Selecting from films with (100) faces for a required ionisation energy

This section describes a search over 13 films with (100) faces. The target is an ionisation energy of 2.040 eV, with a tolerance of 0.200 eV, and each ionisation energy is computed with r2SCAN in VASP, one candidate at a time.

Earlier calculations provide the band gap of every candidate, as summarized in the following table.

```
candidate,crystal structure,film,band gap (eV)
Ga5As2P3(100),C2,8.7 Å,1.20
InI(100),Cmcm,9.5 Å,2.04
Cd2SeS(100),Pmn2_1,4.3 Å,2.39
LaBC(100),I4mm,8.0 Å,0.56
Li2GeO3(100),Cmc2_1,9.7 Å,4.50
Ag2HgGeSe4(100),I-42m,11.8 Å,0.99
BaCdSbF(100),P4/nmm,9.1 Å,1.06
Sr4CoCuN4(100),C2/m,18.6 Å,0.15
Mg4ZnO5(100),C2/m,8.6 Å,0.47
Si3Ge(100),Pmn2_1,"7.8 Å, H-capped",1.99
Al3Ga2Sb5(100),Imm2,8.7 Å,0.96
Lu4S5O(100),C2,19.6 Å,2.90
B2Te5(100),I4/m,11.5 Å,0.80
```

For films with (100) faces, earlier calculations show that the ionisation energy is mostly higher where the band gap is larger. We made use of this trend when choosing candidates.

1. We start with Li2GeO3(100), which gives 6.484 eV.
2. Too high, so we move to a smaller band gap. The candidate Al3Ga2Sb5(100) has 0.96 eV and gives 4.964 eV.
3. Since the value is too high, the next choice is Sr4CoCuN4(100), with a smaller band gap of 0.15 eV. Its result is 1.893 eV.

This crystal is the one the search was after. Finding it took three runs in total.